### Maximum zone-centre phonon frequency without LO shift across crystals of space group R-3m: search for a target value

Sought here is a crystal among 12 crystals of space group R-3m with a maximum zone-centre phonon frequency without LO shift of 776 cm⁻¹, within 4 cm⁻¹. Values come from LDA in VASP 6.6.1, one candidate at a time. Known values of the bulk modulus, from earlier calculations, for each candidate:

| candidate | bulk modulus (GPa) |
|---|---|
| AlCuO2 | 196 |
| NaAsF4 | 75 |
| SiGe | 85 |
| NaInF4 | 77 |
| Li5Br2Cl3 | 38 |
| NaSbF4 | 63 |
| NaRhO2 | 143 |
| NaTlF4 | 72 |
| NaInO2 | 110 |
| NaPF4 | 78 |
| NaBiF4 | 59 |
| LiBiF4 | 58 |

Earlier results for crystals of space group R-3m show that those with a higher bulk modulus mostly have a higher maximum zone-centre phonon frequency without LO shift. This guides the choice.

1. For NaInO2, the first candidate, the maximum zone-centre phonon frequency without LO shift is 488 cm⁻¹.
2. Too low. Turning to a higher bulk modulus, the next candidate is AlCuO2 (196 GPa), which gives 779 cm⁻¹.

The search ends here, after two runs: this crystal meets the target, 776 cm⁻¹.